The aim was to find which of 11 crystals that contain tin had a band gap of 1.235 eV, within 0.080 eV. The band gap was calculated for one candidate at a time with PW91 in VASP. All crystal structures came from an earlier relaxation with PBE. The table below gives the known mean atomic mass of each candidate.

| candidate | mean atomic mass (u) |
|---|---|
| Co2AuSn (P4/mmm) | 108.39 |
| BaCaSn2O6 (P4/mmm) | 51.08 |
| SnPb4Te2Se3 (Cm) | 143.96 |
| HfSnO4 (P2_1/c) | 60.20 |
| SnPb2SeS2 (P3m1) | 112.70 |
| SrSnO2 (R3m) | 59.58 |
| K2SnBr6 (Fm-3m) | 75.15 |
| WSn2 (P6_422) | 140.42 |
| K2SnBr6 (P2_1/c) | 75.15 |
| CaSn2PbO6 (P4/mmm) | 58.07 |
| TiSnPb3C3 (P3m1) | 103.03 |

Earlier results for crystals that contain tin showed that those with a higher mean atomic mass mostly had a smaller band gap. This guided the choice of candidates.

1. The first candidate was SnPb2SeS2, with a band gap of 0.184 eV.
2. The result was below the target, and the next candidate was chosen with a lower mean atomic mass. This was K2SnBr6 (Fm-3m) (75.15 u), which gave 1.211 eV.

This crystal met the target of 1.235 eV and was therefore the one sought.